The question addressed by these PBEsol calculations in VASP 6.6.1 is at which pressure the lattice parameter c of Sr2CaTi3O9 (P4/mmm) equals 11.571 Å, within a tolerance of 0.006 Å. Runs can be performed at 0, 1.5, 3, 4.5 and 6 GPa, and at no settings in between.

We start at 4.5 GPa, where the calculation yields 11.545 Å. At this point the result is too low. It is known that pressure usually shortens the lattice parameters. This points the search toward 3 GPa, where the value is 11.574 Å. Since this falls within the tolerance, the search is finished.